**Search over thickness of a hydrogen-capped film with (10-10) faces for a target electron affinity of SiGe (R-3m)**

The question addressed was at what thickness of a hydrogen-capped film with (10-10) faces the electron affinity of SiGe (R-3m) would be 3.076 eV, with a tolerance of 0.020 eV. It was answered by a series of PBEsol calculations in the unnamed plane-wave code. The calculations were restricted to 3.4, 4.6, 5.7 and 6.9 Å, and no other settings were available.

The initial setting was 5.7 Å, for which 3.345 eV was obtained.

The value was above the target. To establish the direction of change, a second run was made at 4.6 Å, and it gave 3.085 eV.

This value satisfied the tolerance set for the target, and the search finished after two runs in total.